Adjustment of strain along [001] under uniaxial stress to reach the required uniaxial stress of BaSrZr2O6 (Pmm2)

For BaSrZr2O6 (Pmm2), the strain along [001] under uniaxial stress was sought at which the uniaxial stress equalled −9.6 GPa to within 0.7 GPa. All runs used PBEsol in VASP 6.6.1. Runs were restricted to -3, -1.5, +1.5 and +3 %.

The search started at −1.5 %, which gave −3.9 GPa. Because more stretching needs more tensile stress, and because the value so far was too high, the search continued with −3 %. This run gave −9.3 GPa. The result met the target of −9.6 GPa within the tolerance, so no further runs were made.